For NaCNO (R3m), the aim is a mean nearest-neighbour distance of 1.4552 Å, within 0.0020 Å, and the quantity to be varied is the pressure. The calculations were carried out at the r2SCAN+rVV10 level in VASP. Calculations are, however, available only at 0, 2.5, 5, 7.5 and 10 GPa, so the answer must be drawn from these settings alone.

Starting at 2.5 GPa, one obtains 1.4851 Å.

Because pressure usually brings the atoms closer together, a value that is too high indicates which side of the range to explore. The next run, at 7.5 GPa, yields 1.4631 Å.

A straight line through the last two runs reaches the target at about 9.3 GPa. The nearest available setting is 10 GPa, which gives 1.4540 Å.

This falls within the tolerance, and the search concludes after three runs.